The question is this. At what biaxial strain in the (001) plane does the density of RbH (rock salt) reach 2.615 g/cm³, within 0.005 g/cm³? We answer it with PET-MAD-S 1.6 calculations in UPET 0.3.1. We can only run the calculations at -0.75, 0, +0.75 and +1.5 %.

Run one, at 0 %, returns 2.690 g/cm³.

The current value is too high. It is known that stretching a crystal usually lowers its density. This points towards +1.5 %, which gives 2.617 g/cm³. This is within the tolerance, so the search ends.